The aim is to find the biaxial strain in the (0001) plane that brings the volume per atom of ZrHf2SeS5 (P3m1) to 22.6 Å³ with a tolerance of 0.1 Å³. Calculations are carried out at the PBE+D3(BJ) level in GPAW 26.7.0. The settings considered here are limited to -1.5, -0.75, 0, +0.75 and +1.5 %.

An initial run at 0 % yields 22.1 Å³.
The result to date is too low. It is established that stretching a crystal usually gives it more volume, so the search continues with +0.75 %, for which a value of 22.3 Å³ is obtained.
A linear estimate based on the last two runs places the target near +1.88 %. The closest setting available is +1.5 %, which yields 22.6 Å³.
This value meets the target within the tolerance, and no further calculations are required.